Lattice parameter a of InBN2 (R3m) and the pressure required for a given value

The lattice parameter a of InBN2 (R3m) is to be brought to 3.0288 Å, within 0.0030 Å, by adjusting the pressure. Each run is a PBE calculation in VASP 6.6.1. Runs can be performed only at 0, 2, 4 and 8 GPa.

The initial run is made at 0 GPa and gives 3.0914 Å.
It is known that pressure usually shortens the lattice parameters. With the current value too high, the appropriate next setting is therefore 4 GPa, giving 3.0588 Å.
Drawing a straight line through the two latest results gives roughly 7.7 GPa. The run is made at 8 GPa, the nearest available, and returns 3.0296 Å.
The result meets the target within the tolerance, and the search stops here, after three runs.